### A wanted band gap among crystals that contain oxygen: search notes

Question: which of the 12 crystals that contain oxygen has a band gap of 1.55 eV, within 0.10 eV? I calculate the band gap with r2SCAN in VASP, one candidate at a time.

From earlier calculations I already have the formation energy of each candidate:

```
candidate	structure	formation energy (eV/atom)
MgSiAs2O8	Amm2	-1.843
NbV3O10	Pm	-2.532
CaNi2O4	I4_1/a	-1.664
NaMgAlO3	C2/c	-2.570
NbAg2AsO6	R32	-1.131
ScInO3	R3m	-2.782
ZnAgPO4	I-4	-1.814
BaSrZrHfO6	P4/mmm	-3.680
Mg4TiSnO8	P2/m	-2.830
TaNbO5	P2_1/m	-3.019
TiSnO3	I4/m	-2.543
Ca2AgO3	C2/m	-2.220
```

Among crystals that contain oxygen, a higher formation energy has mostly gone with a smaller band gap in earlier results, so I let the formation energy guide my choice.

Run 1 is CaNi2O4, giving 0.82 eV.

Since the value is too low, I pick Ca2AgO3, whose formation energy is lower at -2.220 eV/atom. Result: 0.00 eV.

For Ca2AgO3 the value went the wrong way despite its formation energy, so the rule of thumb does not hold every time. The search continues. Since the value is too low, I pick TaNbO5, whose formation energy is lower at -3.019 eV/atom. Result: 2.62 eV.

Taking the last two results as a straight line, the target lies at a formation energy near -2.693 eV/atom, so I calculate ScInO3 (-2.782 eV/atom) next: 2.81 eV.

Against the rule of thumb, ScInO3 takes me further from the target. The formation energy alone does not decide it, and I go on. Since the value is too high, I pick TiSnO3, whose formation energy is higher at -2.543 eV/atom. Result: 1.51 eV.

This is the crystal sought. Search finished after five runs.